Aim of this experiment: find, among 10 indium-doped crystals that contain carbon, one with a substitution energy of 3.2 eV (tolerance 0.1 eV). Method: PBEsol in GPAW, one candidate after the other. For each candidate, the change in volume per atom is known from previous calculations, as listed here.

```
candidate  crystal structure                                                              defect  change in volume (%)
Cr2AlC              P6_3/mmc                                          In-doped, cell of 32 atoms                 1.564
MoC                NiAs type                                          In-doped, cell of 36 atoms                 1.559
Ti3GeC2             P6_3/mmc                                          In-doped, cell of 48 atoms                 1.116
SiPbC2                 P-4m2                                          In-doped, cell of 32 atoms                −0.636
Si4SnC5                 P3m1                                          In-doped, cell of 40 atoms                −0.210
Ge7C                    P3m1                                          In-doped, cell of 32 atoms                 1.261
Si4GeC5                  I-4                                          In-doped, cell of 40 atoms                 1.522
Si5SnC6                   Cm                                          In-doped, cell of 36 atoms                 2.371
Sn2PbC3                 P3m1                                          In-doped, cell of 24 atoms                 0.285
SiC                   P6_3mc  In-doped, +1% biaxial strain in the (0001) plane, cell of 32 atoms                 1.566
```

The choice is guided by earlier results for indium-doped crystals that contain carbon. In those, crystals with a larger change in volume per atom mostly show a higher substitution energy.

We start with In-doped Ti3GeC2 and obtain a substitution energy of 0.8 eV.

We are below the target and go to a larger change in volume per atom: the calculation for In-doped Si5SnC6, with a change in volume per atom of 2.371 %, yields 3.2 eV.

The search is complete: this is the crystal we were after, found after two runs.